## Screening crystals that contain magnesium for a chosen Debye temperature

Which of these 14 crystals that contain magnesium has a Debye temperature of 192 K? We accept anything within 30 K and check candidates one by one with PET-OMAD-S calculations in UPET. We start from what earlier calculations tell us about the volume per atom of each candidate:

```
candidate      structure  volume per atom (Å³)
MgNi2Sn          Heusler                 14.14
MgPdSb      half-Heusler                 20.51
Mg6SeS5            P-62m                 17.98
MgCd3Te2S2           R3m                 28.81
CaMg3O4            Pm-3m                 10.64
BaMg2N2             P2/m                 18.00
Mg3ScB8           P6/mmm                  9.55
CaMg2As2           P-3m1                 22.89
MgCd2Te3           I-4m2                 33.94
BaMg2           P6_3/mmc                 32.44
MgSnN2               R3m                 14.06
YMg2AsC             P4mm                 18.13
Mg3PbS4            Pm-3m                 19.96
Mg3BeSeS3            R3m                 21.17
```

To choose the next candidate, we lean on earlier results for crystals that contain magnesium, which show that those with a larger volume per atom mostly have a lower Debye temperature. We start with CaMg3O4, and its Debye temperature comes out as 833 K. The result exceeds the target, so a larger volume per atom is needed. BaMg2 has 32.44 Å³ and gives 188 K. This is the one, so we stop the search here.